Searching among crystals of three elements for a target effective hole mass

This section seeks, among 15 crystals of three elements, one whose effective hole mass is 1.16 mₑ within 0.08 mₑ. Each candidate is calculated in turn with PBE in Quantum ESPRESSO. For each candidate, the band gap is already known from earlier calculations and is given in the following table.

| candidate | structure | band gap (eV) |
|---|---|---|
| ScInO3 | R-3 | 3.1 |
| Al3In5N8 | P3m1 | 0.3 |
| LiPbI3 | cubic perovskite | 1.4 |
| AlGa7N8 | Cm | 2.0 |
| Li6HgO4 | P4_2/nmc | 1.8 |
| Na3PSe4 | P-42_1c | 1.1 |
| Sc5GaN6 | P-62m | 0.9 |
| Ga7As6P | R3m | 0.3 |
| Mg3ZnO4 | R-3m | 3.1 |
| HfTi3O8 | P2/m | 2.0 |
| NbAlO4 | Cmmm | 1.5 |
| SiSn3O8 | Cmmm | 1.0 |
| Ti2SiN4 | I-42d | 1.2 |
| CsSnI3 | P4/mbm | 0.6 |
| MgBeO2 | Cm | 4.3 |

Within crystals of three elements, earlier results show that the effective hole mass is mostly larger where the band gap is larger. This tendency guides the selection.

For LiPbI3, the first candidate, the effective hole mass comes out as 0.14 mₑ. Since the value is too low, a crystal with a larger band gap is chosen next. This is Mg3ZnO4, with 3.1 eV, and it gives 1.12 mₑ. The tolerance is satisfied, which identifies this crystal as the one the search was looking for.